## A screen of crystals of space group Pm by shear modulus

Our aim was to find a candidate among 11 crystals of space group Pm with a shear modulus within 3.00 GPa of 34.37 GPa. The calculations were done one crystal at a time in the unnamed plane-wave code with r2SCAN.

For each candidate, the volume per atom is known from previous calculations:

```json
[
  {"candidate": "GaIn3As2P2", "volume per atom (Å³)": 25.58},
  {"candidate": "Si7Pb", "volume per atom (Å³)": 22.11},
  {"candidate": "Ga4SbAsP2", "volume per atom (Å³)": 22.92},
  {"candidate": "Mg4ZnCdO6", "volume per atom (Å³)": 10.04},
  {"candidate": "Si7C", "volume per atom (Å³)": 17.33},
  {"candidate": "InCuSeS", "volume per atom (Å³)": 22.83},
  {"candidate": "Cr2Pd3Pt5", "volume per atom (Å³)": 14.93},
  {"candidate": "Y2Au2SO3", "volume per atom (Å³)": 18.24},
  {"candidate": "SiGe2SnO8", "volume per atom (Å³)": 9.57},
  {"candidate": "Pd3PtSi4", "volume per atom (Å³)": 14.85},
  {"candidate": "Ga4Sb2AsP", "volume per atom (Å³)": 24.94}
]
```

Previous results for crystals of space group Pm suggest that the volume per atom and the shear modulus tend to move in opposite directions: a larger volume per atom mostly means a lower shear modulus. We let this guide our choice.

For Ga4SbAsP2, our first candidate, we get a shear modulus of 47.01 GPa.

This is too high, so next we tried a crystal with a larger volume per atom: Ga4Sb2AsP, whose volume per atom is 24.94 Å³. It gives 41.51 GPa.

This is higher than we want, so we went to GaIn3As2P2, whose volume per atom of 25.58 Å³ is larger. We get 34.42 GPa.

This crystal fits the target of 34.37 GPa, and the search ends after three runs.